# Using biaxial strain in the (0001) plane to steer V2SeS3 (P-6m2) toward a chosen mean nearest-neighbour distance

Target: a mean nearest-neighbour distance of 2.3937 Å for V2SeS3 (P-6m2), with a tolerance of 0.0030 Å. The setting to vary is the biaxial strain in the (0001) plane, and the calculations use PBE+D3(BJ) in VASP. Only the settings -1.5, 0, +1.5 and +3 % are available, so the search is limited to these values.

Run one is at 0 %. It gives 2.3735 Å.

Because stretching a crystal usually moves its atoms apart and the current value is too low, the next setting to try is +3 %. This yields 2.3996 Å.

Since the runs at 0 % and +3 % bracket the target, the next setting is +1.5 %, in between. It gives 2.3862 Å.

The target of 2.3937 Å lies between the results for +1.5 % and +3 %, which are neighbouring settings, but neither result is within the tolerance. The closest is +3 %, with 2.3996 Å. A straight line between the two results reaches the target at about +2.3 %.